Finding the biaxial strain in the (0001) plane that gives Tl2SnAs2S6 (P-3) a chosen density

The aim is to find the biaxial strain in the (0001) plane at which Tl2SnAs2S6 (P-3) has a density of 4.723 g/cm³, within 0.010 g/cm³. The runs use PBE in VASP. The possible settings are -2.4, -1.2, 0, +1.2 and +2.4 %. Values between them were not calculated.

The first run is made at 0 %. The result is 4.858 g/cm³. The last result was too high. In general, stretching a crystal usually lowers its density. This led to +1.2 % as the next setting, with a result of 4.792 g/cm³.

The last two runs define a straight line. It meets the target at about +2.5 %. The next run is at +2.4 %, the nearest setting. The result is 4.723 g/cm³. This is within the tolerance, and the search ended.